Here's the question. At what thickness of a film with (110) faces does the minimum direct gap of MgO (rock salt) reach 2.119 eV, within 0.040 eV? We answer it with LDA calculations in SIESTA. We can't pick any setting we like. We can run at 4.5, 8.9, 13.4 and 17.9 Å, and only there.

Start with 17.9 Å. It comes out at 2.242 eV. The first run used the extreme setting. Its value came out too high. That leaves one direction. We try 8.9 Å and get 2.115 eV. Close enough to 2.119 eV. We can stop.